The goal is to find the strain along [0001] under uniaxial stress that brings the transverse strain of Zr4WC5 (R-3m) to -0.61 %, with a tolerance of 0.07 %. Each run is a MACE-MPA-0 calculation in MACE 0.3.16. Keep in mind that runs exist for -3, -1.5, +1.5 and +3 % only.

We start at +3 % and get -0.76 %.
The current value is too low. We know that a crystal that is stretched in one direction usually shrinks across it. That points to +1.5 % as the next setting, and it gives -0.39 %.
No setting reaches the target. The neighbouring settings +1.5 % and +3 % give results on either side of -0.61 %, but neither is within the tolerance. The closest is +3 %, with -0.76 %. A straight line between the two results reaches -0.61 % at about +2.4 %.